There are 8 films with (010) faces that contain chlorine to choose from, and the target is an electron affinity of 2.9 eV, within 0.1 eV. Each candidate gets its own PBEsol calculation in Quantum ESPRESSO.

For every candidate, the band gap is known from previous calculations:

```json
[
  {"candidate": "KClO3(010)", "crystal structure": "P2_1/m", "film": "5.6 Å", "band gap (eV)": 5.54},
  {"candidate": "Sr2ICl3(010)", "crystal structure": "–", "film": "13 Å, I at the surface", "band gap (eV)": 3.82},
  {"candidate": "K3Se2Cl3O7(010)", "crystal structure": "–", "film": "8 Å, Se at the surface", "band gap (eV)": 2.41},
  {"candidate": "Rb2K3Cl5(010)", "crystal structure": "C2/m", "film": "8.0 Å", "band gap (eV)": 4.23},
  {"candidate": "K2SCl2O5(010)", "crystal structure": "–", "film": "11 Å, S at the surface", "band gap (eV)": 3.46},
  {"candidate": "Ca2ClF3(010)", "crystal structure": "–", "film": "7 Å, Cl at the surface", "band gap (eV)": 6.01},
  {"candidate": "Cs2BrClO6(010)", "crystal structure": "Cm", "film": "12.8 Å", "band gap (eV)": 4.16},
  {"candidate": "K3Na2Cl5(010)", "crystal structure": "Immm", "film": "12.1 Å", "band gap (eV)": 4.96}
]
```

Earlier results for films with (010) faces that contain chlorine show that those with a larger band gap mostly have a smaller electron affinity, which helps guide the choice.

1. To begin, K3Na2Cl5(010) is calculated. Its electron affinity is 1.3 eV.
2. To bring the value up, a crystal with a smaller band gap is chosen: K3Se2Cl3O7(010), at 2.41 eV. It gives 3.4 eV.
3. Above the target, then. Next in line is K2SCl2O5(010), chosen for its larger band gap of 3.46 eV, and it gives 2.8 eV.

This is the crystal the search was looking for, found after three runs.